At which pressure does the maximum atomic spin moment of LaCo5 (P6/mmm) reach 1.407 μB, within 0.004 μB? PBEsol calculations in the unnamed plane-wave code answer this. The answer is limited to the computed settings, which are 0, 3, 6, 9 and 12 GPa.

A first calculation at 0 GPa yields 1.496 μB.

A value above the target at the end of the range leaves only one direction open. The run with 3 GPa comes next and gives 1.472 μB.

By linear estimate from the last two runs, the target lies near 11.1 GPa. The run at 12 GPa, the closest setting available, gives 1.408 μB.

With this run the target of 1.407 μB is reached within the tolerance, after three runs in all.